The aim is a minimum direct gap of 2.132 eV for Sc3Zn2InO8 (Cm), with a tolerance of 0.006 eV. The required biaxial strain in the (010) plane is located by a series of PBE calculations in CP2K. The settings considered here are restricted to 0, +0.5, +1 and +1.5 %.

Starting at 0 %, the calculation gives 2.218 eV. Since the result at the outermost setting already exceeded the target, only settings on one side were left. The calculation was then repeated with +1 %, which gave 2.136 eV. With this value, the target of 2.132 eV is met within the tolerance, so the search was ended after two runs.